# Searching crystals that contain gallium for a target band gap

Which of the 11 crystals that contain gallium reaches a band gap of 1.523 eV, within 0.100 eV, follows from calculations with PBE in GPAW 26.7.0, run for one candidate at a time. The geometries rest on a prior relaxation with LDA, a different method from the one used for the values.

Below, the table shows the mean atomic mass of each candidate, available beforehand.

```
candidate          mean atomic mass (u)
Ga5SbTe5Se4 (Cm)                  94.95
MnGa (P4/mmm)                     62.33
AlGa3P4 (Cm)                      45.01
AlGaSbAs (R3m)                    73.35
Ga2SbP (R3m)                      73.05
ScGa2InO6 (R3)                    39.52
Al2GaInSe6 (Cm)                   71.23
Lu2AlGaO6 (P-6m2)                 54.26
Al3Ga3Au2Ir2 (Pm)                106.85
GaInBi2 (R3m)                    150.63
GaAlN2 (Pm)                       31.18
```

For crystals that contain gallium, earlier results link a higher mean atomic mass to a smaller band gap in most cases. The choice of the next candidate follows this trend.

The first candidate is MnGa. Its band gap is 0.000 eV. The result falls short of the target. The search moves to a lower mean atomic mass and takes GaAlN2 (31.18 u), which gives 3.113 eV. A straight line through the last two results reaches the target at a mean atomic mass near 47.09 u. Nearest among those left is AlGa3P4 (45.01 u), with a result of 1.516 eV. This matches the target of 1.523 eV, and the search ends after three runs.